# Finding the pressure that gives ZnO (wurtzite) a chosen elastic constant C12

The question here is at which pressure the elastic constant C12 of ZnO (wurtzite) reaches 134.70 GPa, to within 4.00 GPa. We answer it with PBEsol calculations in Quantum ESPRESSO 7.5. Only a fixed set of settings is available for the runs, namely 0, 4, 8 and 12 GPa.

The first run, at 0 GPa, gives 126.68 GPa.

With the starting setting at one extreme and its result too low, the remaining options all lay in one direction. Following that direction, 4 GPa was run next and gave 146.47 GPa. We were not able to reach the target within the tolerance. It lies between the results for 0 GPa and 4 GPa, two neighbouring settings, and no setting exists between them. The best we can report is 0 GPa, with 126.68 GPa. A linear estimate places the target of 134.70 GPa at about 1.6 GPa.